# Tuning NaGa4 (I4/mmm) to a target minimum optical phonon frequency by way of the biaxial strain in the (001) plane

This search looks for the biaxial strain in the (001) plane that brings the minimum optical phonon frequency of NaGa4 (I4/mmm) to 60.3 cm⁻¹, within 0.6 cm⁻¹, using PBEsol in GPAW 26.7.0. Possible settings: -3.6, -2.4, -1.2 and 0 % only.

At 0 % the result is 58.2 cm⁻¹. The first run used an extreme setting and gave a value that is too low, so only settings on one side remain. Next is -2.4 %, which gives 64.9 cm⁻¹. A linear estimate from the last two runs points to about -0.8 %. The closest available setting, -1.2 %, gives 61.4 cm⁻¹. No setting meets the target of 60.3 cm⁻¹. The results of -1.2 % and 0 %, neighbouring settings, lie on either side of it, but neither is within the tolerance. Closest is -1.2 %, with 61.4 cm⁻¹. A straight line between the two results reaches 60.3 cm⁻¹ at about -0.8 %.